To find the share of Cu replaced by Au for which the volume per atom of ScCuSi (P-62m) is 15.72 Å³ (within 0.09 Å³), I ran a series of PET-OMAD-S calculations in UPET. Only 0, 33.3, 66.7 and 100 % can be used as settings.

I started at 66.7 %, which gives 16.31 Å³.
Because the result is too high and a single point gives no direction, the next run was at 33.3 %. It yields 15.68 Å³.
The value is within the tolerance, so the search was complete after two runs.
An interpolation between the runs places exactly 15.72 Å³ at about 35.4 %.